Finding a target band gap among crystals of space group P6_3mc

Which of 8 crystals of space group P6_3mc has a band gap of 0.81 eV, within 0.04 eV? I calculate the band gap with LDA (VWN) in FLEUR, one candidate at a time. All calculations start from structures relaxed with another method, r2SCAN.

The following table gives the known mean atomic mass of every candidate.

```
candidate  mean atomic mass (u)
TiSi2C3                   23.34
HfSiC2                    57.65
SiC                       20.05
ZnHgS2                    82.52
HfSi2C3                   45.12
ZnHgSe2                  105.98
ScAuGe                   104.85
ZrSiC2                    35.83
```

In earlier results for crystals of space group P6_3mc, the mean atomic mass and the band gap mostly move in opposite directions: a higher mean atomic mass usually means a smaller band gap. I let this guide the search.

1. For TiSi2C3, the first candidate, I get a band gap of 1.04 eV.
2. I need a lower value, so I go to a crystal with a higher mean atomic mass. For ZrSiC2, with 35.83 u, I get 0.79 eV.

This is the crystal I was looking for, so the search ends after two runs.